The question is what pressure brings the density of LaHO (Fddd) to 5.52 g/cm³, give or take 0.03 g/cm³. It is settled by optB88-vdW calculations in SIESTA 5.4.2. Calculations are limited to 0, 3, 6, 9 and 12 GPa.

The first run, at 0 GPa, gives 4.90 g/cm³. So far the result is too low. It is known that pressure raises the density. The search therefore moves to 3 GPa, which gives 5.07 g/cm³.

A straight line through the two latest points meets the target at roughly 10.9 GPa. Next is 12 GPa, the nearest available, giving 5.50 g/cm³. This lies close enough to the target of 5.52 g/cm³, and the search stops after three runs.